This search seeks the share of Si replaced by Pb for which the lattice parameter c of SiSn (Cm) equals 7.447 Å within 0.040 Å. All runs are vdW-DF-C09 calculations in SIESTA 5.4.2. Only the settings 0, 25, 50, 75 and 100 % are available for calculation.

A first calculation at 50 % gives 7.892 Å.
The result is above the target. A second run at 75 % is needed to find the direction. It gives 8.068 Å.
The value moved further from the target. The next run is therefore at 0 %, on the other side. It yields 7.428 Å.
The target is met within the tolerance. The search ends with this run.
Exactly 7.447 Å corresponds to about 2.0 % when interpolated between the runs.